Which of 8 crystals of space group R3 that contain oxygen reaches a minimum direct gap of 1.18 eV, within 0.10 eV? Each candidate is calculated in turn with PBEsol+U in VASP 6.6.1. Before these calculations, the structures were relaxed with PBE. The table gives the known mean atomic mass of each candidate.

| candidate | mean atomic mass (u) |
|---|---|
| AlFe2BiO6 | 44.4 |
| AlGaIn2O6 | 42.2 |
| Sc2AlGaO6 | 28.3 |
| Zn2GeSnO6 | 41.8 |
| Lu2AlGaO6 | 54.3 |
| Mg2HfSnO6 | 44.2 |
| Cd2GeSnO6 | 51.2 |
| HfCd2SnO6 | 61.8 |

For crystals of space group R3 that contain oxygen, earlier results show that a higher mean atomic mass mostly goes with a smaller minimum direct gap, and this guides the choice. The search starts with Zn2GeSnO6, which gives 2.02 eV. Since the result lies above the target, the next candidate should have a higher mean atomic mass. The choice is Cd2GeSnO6 (51.2 u), giving 1.14 eV. This crystal is therefore the one sought, found after two runs.